The search covered 9 crystals of space group R3m, and the aim was a longitudinal speed of sound of 3.491 km/s, within 0.100 km/s. The longitudinal speed of sound was obtained for each candidate in turn with PET-OMat-S in UPET.

The table below lists the mean atomic mass of the candidates, which was known before the search began.

\begin{tabular}{lr}
\hline
candidate & mean atomic mass (u) \\
\hline
Ta2AlC & 100.22 \\
AlGa3InP5 & 50.58 \\
Si4Ge5Sn & 59.42 \\
ZrTiNb2N4 & 47.62 \\
Ti2Si3C5 & 24.00 \\
Zn2AuIrGe2 & 110.87 \\
Si4Ge5Pb & 68.27 \\
Ga2In3As4P & 81.46 \\
Mg2TeS & 52.07 \\
\hline
\end{tabular}

The selection was guided by earlier results for crystals of space group R3m, in which the longitudinal speed of sound was mostly lower where the mean atomic mass was higher.

For Ta2AlC, the first candidate, the longitudinal speed of sound was 5.423 km/s. The value lay above the target. The next candidate therefore had a higher mean atomic mass: Zn2AuIrGe2, with 110.87 u, which gave 3.442 km/s. This crystal was therefore the one sought, and the search ended after two runs.